Selecting a crystal from crystals that contain indium by its longitudinal speed of sound

To find the crystal among 15 crystals that contain indium whose longitudinal speed of sound is 4.17 km/s, within 0.20 km/s, the candidates were calculated one by one with UPET at the PET-OMat-S level.

From earlier calculations, the volume per atom is available for every candidate, as shown in the following table.

| candidate | structure | volume per atom (Å³) |
|---|---|---|
| In2CdSiAs4 | I-42m | 27.21 |
| InN | rock salt | 13.09 |
| In4AsP3 | P-43m | 27.22 |
| YInN2 | Cm | 13.89 |
| Al2In3Sb4As | R3m | 32.51 |
| Al3InAg4Se8 | C2 | 26.17 |
| Ga3InAs2N2 | Fmm2 | 18.28 |
| AlGaInN3 | P6_3mc | 12.75 |
| Sc2GaIn2N5 | C2/m | 11.84 |
| In3Ni2Pd | Cmmm | 18.73 |
| Sc3In2N5 | I4/mmm | 12.15 |
| Mg3InC | Pm-3m | 18.22 |
| LiIn2Pd | Heusler | 18.15 |
| Sc4GaInN6 | Pmmn | 11.54 |
| In2CuSn | P4/mmm | 22.66 |

Since earlier results for crystals that contain indium show that a larger volume per atom generally comes with a lower longitudinal speed of sound, this was used as a guide in the search.

The first calculation was done for AlGaInN3, and the result is 6.98 km/s.

The result is too high, which points to a larger volume per atom. The next candidate is therefore Al3InAg4Se8, with a volume per atom of 26.17 Å³, and it gives 3.75 km/s.

A straight line through the last two results puts the target at a volume per atom of about 24.42 Å³. Of the remaining candidates, In2CuSn comes closest with 22.66 Å³, and it gives 2.87 km/s.

Contrary to the rule of thumb, the result for In2CuSn went away from the target, showing that the volume per atom is not all that counts, and so the search carries on. Since the result is too low, I chose a crystal with a smaller volume per atom next, namely Mg3InC (18.22 Å³), and it gives 5.48 km/s.

From a linear estimate based on the last two results, the target lies at a volume per atom of about 20.45 Å³. I therefore chose In3Ni2Pd, the nearest remaining candidate with 18.73 Å³, which gives 4.35 km/s.

This meets the target of 4.17 km/s within the tolerance, so the search ends with this crystal after five runs.